Question: which of 9 crystals of three elements has a transverse speed of sound of 1.143 km/s, within 0.070 km/s? We calculate the transverse speed of sound with PET-OMAD-S in UPET 0.3.1, one candidate at a time.

From earlier calculations, the volume per atom of each candidate is already known:

```
candidate  structure  volume per atom (Å³)
NaYO2           R-3m                  13.7
Li2GaPb       P4/mmm                  18.5
ZrTi2Os3       P-3m1                  15.3
PdPtTe2          R3m                  22.2
InBN2          I-42d                   9.5
CsRbF2        P4/mmm                  24.4
Zn2PbN2        P-3m1                  13.6
CdSnN2           R3m                  15.7
BaW2O6         P-31m                  15.2
```

Among crystals of three elements, a larger volume per atom has mostly gone with a lower transverse speed of sound in earlier results, so the search uses that. Zn2PbN2 first. Its transverse speed of sound is 2.378 km/s. Above target. Next is Li2GaPb, with a larger volume per atom of 18.5 Å³. Result: 1.621 km/s. A straight line through the last two results puts the target at a volume per atom of about 21.6 Å³. Of the candidates left, PdPtTe2 comes nearest, at 22.2 Å³, and gives 1.161 km/s. That fits, so the search stops with this crystal after three runs.